**Selecting from crystals with the Heusler structure on the basis of minimum optical phonon frequency**

The aim is to identify, from 11 crystals with the Heusler structure, a crystal whose minimum optical phonon frequency equals 146.7 cm⁻¹ with a tolerance of 6.0 cm⁻¹. Candidates are calculated one after another with PBEsol in VASP 6.6.1. Each candidate is listed below together with its mean atomic mass, which is known beforehand.

| candidate | mean atomic mass (u) |
|---|---|
| MnAlPd2 | 73.7 |
| Li2MgTl | 60.6 |
| LiPd2Sn | 84.6 |
| TaGaPt2 | 160.2 |
| TiNi2Ag | 68.3 |
| MnAlFe2 | 48.4 |
| MnPt2Sb | 141.7 |
| LiGa2Pd | 63.2 |
| LiGa2Au | 85.8 |
| MnRu2Si | 71.3 |
| MgZn2Ag | 65.7 |

In the case of crystals with the Heusler structure, earlier work shows that a higher mean atomic mass is largely associated with a lower minimum optical phonon frequency, and the search is steered accordingly.

MnPt2Sb is calculated first and gives 62.3 cm⁻¹.

With the value too low, a lower mean atomic mass is sought, and LiGa2Au (85.8 u) is selected. It returns 111.0 cm⁻¹.

The result is below the target, so MgZn2Ag, with a lower mean atomic mass of 65.7 u, is calculated next and gives 124.3 cm⁻¹.

Since the result lies below the target, the next candidate should have a lower mean atomic mass. The choice is MnAlFe2 (48.4 u), giving 247.4 cm⁻¹.

A linear estimate based on the two latest results gives a mean atomic mass of about 62.6 u. The closest remaining crystal, LiGa2Pd (63.2 u), yields 147.4 cm⁻¹.

As this matches the target within the tolerance, the crystal sought has been found and the search terminates.